The target is a longitudinal speed of sound of 6.726 km/s, with a tolerance of 0.090 km/s, and the candidates are 12 crystals that contain tungsten. Their longitudinal speed of sound is calculated individually with PET-MAD-S 1.6 in UPET. The mean atomic mass of each candidate is already known and is listed in the following table.

| candidate | structure | mean atomic mass (u) |
|---|---|---|
| Ta2WN3 | P-6m2 | 97.96 |
| W2MoSe9 | Cmmm | 97.86 |
| HfWMoC2 | R3m | 96.46 |
| ZrW3O8 | P1 | 64.23 |
| Zr3WO8 | P1 | 48.79 |
| ReW3 | P2/m | 184.43 |
| TiRu2WO8 | P2/m | 46.82 |
| WMo2N3 | P-6m2 | 69.63 |
| RuWGe2 | Heusler | 107.54 |
| AlWS4 | C2/m | 56.51 |
| TiIr2W | P4/mmm | 154.04 |
| TiWBC | R3m | 63.63 |

In earlier results for crystals that contain tungsten, the mean atomic mass and the longitudinal speed of sound mostly move in opposite directions, a higher mean atomic mass corresponding to a lower longitudinal speed of sound. This trend directs the search.

Ta2WN3 is calculated first and gives 5.775 km/s.

Being below the target, the result points to a crystal with a lower mean atomic mass. For AlWS4, with 56.51 u, the calculation gives 4.826 km/s.

The rule of thumb fails for AlWS4, whose result moved away from the target. Factors other than the mean atomic mass evidently contribute, and further candidates are examined. Since the value is too low, the search moves to a lower mean atomic mass and takes TiRu2WO8 (46.82 u), which yields 6.919 km/s.

By a linear estimate, the target corresponds to a mean atomic mass of about 47.71 u. The candidate nearest to this, Zr3WO8 at 48.79 u, yields 6.675 km/s.

The crystal sought has thereby been found, after four runs in total.